Finding the pressure at which MgZnSe2 (P6_3mc) reaches a wanted band gap

The task is to find the pressure that brings the band gap of MgZnSe2 (P6_3mc) to 1.789 eV within 0.020 eV. I use LDA in GPAW for each run. Only the following settings can be computed: 0, 2, 4 and 8 GPa.

At 0 GPa I obtain 1.571 eV.

Starting from the extreme setting gave a value that is too low, so I move inward to 4 GPa. The result is 1.790 eV.

This satisfies the tolerance, so no further run is needed.